The aim is to find the share of O replaced by N at which the lattice parameter b of MoO3 (P2_1/m) reaches 3.716 Å, within 0.001 Å. Calculations with rev-vdW-DF2 in VASP 6.6.1 are used to answer this. Only the settings 0, 4.17, 8.33 and 16.67 % were available for the runs.

We start at 16.67 %, where the calculation yields 3.725 Å. The opening run sat at one end of the available settings, and the value it produced was too high. The remaining candidates all lie on one side, so 8.33 % comes next. Its result is 3.716 Å. The result lies within the tolerance, and the search is complete after two runs.